Which of these 11 crystals of space group Fm-3m that contain iodine has a density of 3.61 g/cm³, to within 0.07 g/cm³? To find out, we calculate the density for one candidate at a time, using PBEsol in GPAW.

We already know the mean atomic mass of every candidate. It is shown in the table below.

```
candidate,mean atomic mass (u)
K2AgBiI6,115.64
K2InBiI6,116.34
Cs2GeI6,122.21
Cs2TeI6,128.31
K2AuBiI6,124.55
Rb2PtI6,125.27
Cs2PdI6,125.96
Cs2SnI6,127.33
K6I3N,62.93
K2CuBiI6,111.21
K2LiBiI6,105.55
```

Let us use what is already known about crystals of space group Fm-3m that contain iodine. For these crystals, earlier results show that a higher mean atomic mass mostly comes with a higher density, and this helps us decide which candidate to try.

We begin the search with Cs2PdI6. The result is 5.38 g/cm³. Since the value exceeds the target, the next candidate should have a lower mean atomic mass. The calculation for K2CuBiI6, whose mean atomic mass is 111.21 u, gives 4.69 g/cm³. The result is above the target. Moving to a lower mean atomic mass leads to K2LiBiI6, whose mean atomic mass is 105.55 u. The calculation gives 4.24 g/cm³. To bring the value down, a crystal with a lower mean atomic mass is needed. K6I3N, with a mean atomic mass of 62.93 u, gives 2.47 g/cm³. Here the search stops without a result. If we follow the rule that guided it and look at the values gathered so far, the mean atomic mass we are after should be between 62.93 u and 105.55 u. No untried candidate sits inside those bounds. Of all the crystals we computed in four runs, K2LiBiI6 came closest, with a value of 4.24 g/cm³.